This search looks for the pressure that gives Li5BiO (F-43m) a density of 4.09 g/cm³, with a tolerance of 0.04 g/cm³. All runs use PBE+D3(BJ)+SOC in SIESTA. Runs are available only at 0, 2, 4 and 8 GPa.

The run at 4 GPa comes first and gives 4.18 g/cm³. So far the value was too high. The next setting, 0 GPa, lies on the side indicated by the fact that pressure raises the density. Its result was 3.71 g/cm³. The target lies between the results at 0 GPa and 4 GPa, so the next run is at 2 GPa. It gives 3.96 g/cm³. Settings 2 GPa and 4 GPa are next to each other and their results enclose the target of 4.09 g/cm³. Neither is close enough. The closer of the two is 4 GPa, at 4.18 g/cm³. On a straight line between them, the target lies near 3.2 GPa.